Search for a target maximum zone-centre phonon frequency without LO shift among crystals of space group C2

Target: a maximum zone-centre phonon frequency without LO shift of 905.95 cm⁻¹ (tolerance 30.00 cm⁻¹) among 13 crystals of space group C2. I run PET-MAD-S 1.6 in UPET on one candidate after another. Earlier calculations give the following mean nearest-neighbour distance for the candidates:

```
candidate    mean nearest-neighbour distance (Å)
Si8Ge7C                                   2.2395
TaNb2CN2                                  2.2378
AlInHgTe2S2                               2.4562
Ga2AsP                                    2.3909
Nb4AsP3                                   2.5458
ScAl2In3N6                                2.1348
In5As2P3                                  2.5739
Mg10TlCd                                  3.1285
HfMoO5                                    1.8760
HfSi2Ge3N8                                1.7741
Mg10InTl                                  3.1561
Si5Ge2C3                                  2.0109
Y4N3F3                                    2.2576
```

I go by a trend from earlier results for crystals of space group C2: the ones with a larger mean nearest-neighbour distance mostly have a lower maximum zone-centre phonon frequency without LO shift. For Si8Ge7C, the first candidate, the maximum zone-centre phonon frequency without LO shift is 629.04 cm⁻¹. Below target, so I go to HfSi2Ge3N8, with a smaller mean nearest-neighbour distance of 1.7741 Å, and get 933.91 cm⁻¹. That is the one. I stop here.